We sought the share of Zn replaced by Mg at which the volume per atom of Zn4Cd4Te5Se3 (Pm) reaches 29.208 Å³ within 0.100 Å³, using PBEsol calculations in VASP 6.6.1. Calculations are available only at the following settings: 0, 25, 50, 75 and 100 %.

The first run, at 0 %, gives 28.672 Å³. A value below the target at the limiting setting restricted the search to the settings on the opposite side. Accordingly, 25 % was chosen for the second run, and it gave 29.265 Å³. The tolerance is thus satisfied, and the search terminates after two runs. Interpolated between the runs, exactly 29.208 Å³ would be attained at roughly 22.6 %.